We screen 8 crystals that contain aluminium for a band gap of 1.59 eV, within 0.06 eV, calculating one candidate after another with PBEsol in GPAW 26.7.0.

Earlier calculations give the formation energy of each candidate, listed below.

\begin{tabular}{lrr}
\hline
candidate & structure & formation energy (eV/atom) \\
\hline
Ti2AlCu & P4mm & -0.2394 \\
Sc2AlInN4 & C2 & -1.2235 \\
LaY2Al3O9 & Cm & -3.1360 \\
Al5Sb2As3 & Cm & -0.2891 \\
Al3AsP2 & C222 & -0.5247 \\
Al2GaPt2 & P3m1 & -0.8606 \\
Al4NiPt2Ir & Pmm2 & -0.8354 \\
Li4AlAgPd2 & R-3m & -0.3103 \\
\hline
\end{tabular}

Earlier results for crystals that contain aluminium show that those with a higher formation energy mostly have a smaller band gap, which guides the choice. The search begins with Al3AsP2, at 1.22 eV. The result is too low. Next is Al2GaPt2, whose formation energy is lower (-0.8606 eV/atom), giving 0.00 eV. The rule of thumb fails for Al2GaPt2, whose result moved away from the target. So the formation energy alone does not determine the outcome. The search continues. To raise the result, LaY2Al3O9 is chosen for its lower formation energy of -3.1360 eV/atom. It gives 2.29 eV. Since the value exceeds the target, Sc2AlInN4 follows, with a higher formation energy (-1.2235 eV/atom) and a result of 1.56 eV. This lies within tolerance, so this crystal is the one sought.